The aim is to find the biaxial strain in the (0001) plane at which GaIn3Se3S (P3m1) has a volume per atom of 26.93 Å³ to within 0.08 Å³, using PBE+D3(BJ) in Quantum ESPRESSO 7.5. We can carry out calculations at -2, -1, 0, +1 and +2 %, and at no other settings.

At +2 % the result is 28.04 Å³. The current value is too high. As stretching a crystal usually gives it more volume, 0 % is the sensible next step, and it gives 27.30 Å³.

The last two points, joined by a straight line, meet the target at about -1.0 %. We used -1 %, the nearest setting, which gives 26.91 Å³. That falls within the tolerance, which ends the search after three runs.